For Au5Sn (R32), we look for the pressure that brings the minimum optical phonon frequency to 51.5 cm⁻¹, within 0.8 cm⁻¹. The runs are done with PBEsol in the unnamed plane-wave code. Runs can only be done at 0, 5, 10, 15 and 20 GPa. Nothing in between is available.

The first run, at 5 GPa, gives 46.7 cm⁻¹. Too low so far, and one run alone gives no direction. At 15 GPa, the second run yields 54.4 cm⁻¹.

From a linear estimate through the last two points, the target lies near 11.2 GPa. The closest available setting, 10 GPa, yields 51.0 cm⁻¹. That is close enough to the target of 51.5 cm⁻¹, so the search stops here after three runs.